Finding the biaxial strain in the (0001) plane that gives Co (hcp) a target density

The question here is at which biaxial strain in the (0001) plane the density of Co (hcp) reaches 8.675 g/cm³, within 0.010 g/cm³. We answer it with MEAM calculations in LAMMPS 22 Jul 2025. You can choose from -0.8, 0, +0.8 and +1.6 %. Other settings cannot be run.

Running at 0 % first, we obtain 8.856 g/cm³.

Running +0.8 % next gives 8.766 g/cm³. This setting was chosen because the value was too high and stretching a crystal usually lowers its density.

Drawing a straight line through the last two points puts the target near +1.61 %. We run at +1.6 %, the closest setting we can use, and get 8.679 g/cm³.

That is close enough to 8.675 g/cm³, and the search ends after three runs.